Here the candidates are 11 films that contain sulfur, and the target is an electron affinity of 3.97 eV within 0.10 eV. We compute it with PBEsol in SIESTA 5.4.2 for one crystal at a time. Before the calculations, all structures were relaxed with a different method, PBE.

The band gap of every candidate is already known from previous calculations. The values are collected here:

```
candidate          crystal structure                     film  band gap (eV)
HfTiS4(010)                       Pc                   11.9 Å           0.42
Ge2TeS(010)                       Cm                    8.1 Å           0.92
BaSrS2(001)                        –  12 Å, Ba at the surface           2.18
MgBe2Pb2S5(100)                 C2/m                   12.9 Å           0.79
Sn2PbS3(10-10)                 P-3m1                   10.8 Å           0.42
LaAgSO(100)                   P4/nmm                   12.3 Å           1.21
KLi2PS4(100)                   I-42m                   13.0 Å           2.46
ZrTiS4(010)                   P2_1/m                    5.6 Å           0.54
Pb3Se2S(11-20)                 P-3m1                    4.3 Å           1.65
SnPb4Se3S2(11-20)               R-3m                    4.3 Å           1.44
SrMgS2(001)                        –  12 Å, Mg at the surface           1.76
```

Earlier results for films that contain sulfur show that those with a larger band gap mostly have a smaller electron affinity. We use this to decide which candidate to try next.

1. The first calculation, for MgBe2Pb2S5(100), gives 4.63 eV.
2. The value exceeds the target. Next is LaAgSO(100), with a larger band gap, namely 1.21 eV. The calculation gives 2.73 eV.
3. The linear estimate through the last two points is a band gap of about 0.94 eV. We calculate Ge2TeS(010), whose band gap of 0.92 eV is closest, and get 3.99 eV.

That makes it the crystal we set out to find.